Finding the pressure that gives ZrSnSeS3 (P3m1) the wanted minimum direct gap

To find out at which pressure the minimum direct gap of ZrSnSeS3 (P3m1) equals 2.04 eV within 0.02 eV, a series of GLLB-SC runs was made in GPAW. These calculations start from structures that were relaxed with PBE+D3(BJ) beforehand. The available runs cover 0, 1.5, 3, 4.5 and 6 GPa, and nothing in between or beyond.

At 0 GPa, the first result is 2.13 eV. An extreme setting was tried first. The value there is too high. Only one direction is left open. Setting 3 GPa is run next. It yields 1.95 eV.

The last two points, joined by a straight line, hit the target at about 1.5 GPa. At 1.5 GPa, the nearest setting on offer, the result is 2.05 eV. That result is within the tolerance, which ends the search.